# Finding the strain along [110] under uniaxial stress that gives AlInP2 (P-4m2) a chosen volume per atom

The aim here is a volume per atom of 23.43 Å³ for AlInP2 (P-4m2), to within 0.01 Å³, by adjusting the strain along [110] under uniaxial stress. Each trial is a calculation with PET-OMat-S in UPET 0.3.1. The calculations can only be carried out at a fixed set of settings, namely -1.6, -0.8, 0, +0.8 and +1.6 %.

The first run, at −0.8 %, gives 23.38 Å³.
The value so far is too low. Since stretching a crystal usually gives it more volume, the next setting to try is 0 %, on the side this points to. It gives 23.43 Å³.
That result lies within the tolerance, and the search ends here, after two runs.